This search looks for the pressure that brings the volume per atom of NaZnCO3F (P-6m2) to 10.9 Å³ within 0.1 Å³. All runs use r2SCAN in VASP. Runs are possible only at the following settings: 0, 2, 4 and 6 GPa.

The search begins at 6 GPa, which gives 10.5 Å³. Our value at this stage is too low, and pressure lowers the volume per atom. The next setting is therefore 4 GPa, with a result of 10.7 Å³.

Following a linear estimate from the last two results, the target lies near 2.0 GPa, so the next run is at 2 GPa. It gives 10.9 Å³. That is close enough to 10.9 Å³, and the search stops after three runs.